Calculations with WC in Quantum ESPRESSO are used to find, among 11 crystals of space group Pm-3m, one whose density is 8.7 g/cm³ within 0.2 g/cm³. Candidates are taken one at a time.

The mean atomic mass of each candidate is already known and is listed below.

| candidate | mean atomic mass (u) |
|---|---|
| Ti3AlSi | 40 |
| Sc3GaO | 44 |
| La3GaO | 100 |
| CdHg3S4 | 105 |
| Sr3BiN | 97 |
| ScGe4Sn3 | 86 |
| Ti3AlC | 37 |
| WO | 100 |
| PdCu3N | 62 |
| Ca3SiO | 33 |
| Ti3AlGe | 49 |

Previous work on crystals of space group Pm-3m shows that a higher mean atomic mass usually goes with a higher density. Within crystals of space group Pm-3m, this serves as a guide when choosing which candidate to calculate.

First, Ca3SiO is calculated, giving a density of 2.7 g/cm³. Too low, so the search moves to a higher mean atomic mass. ScGe4Sn3, at 86 u, yields 6.3 g/cm³. This is too low, so the next candidate has a higher mean atomic mass: La3GaO, with 100 u. It gives 6.9 g/cm³. Since the result falls short of the target, CdHg3S4 is chosen next for its higher mean atomic mass of 105 u. Its value is 8.6 g/cm³. Being within the tolerance, this crystal satisfies the search, and no further candidates are examined.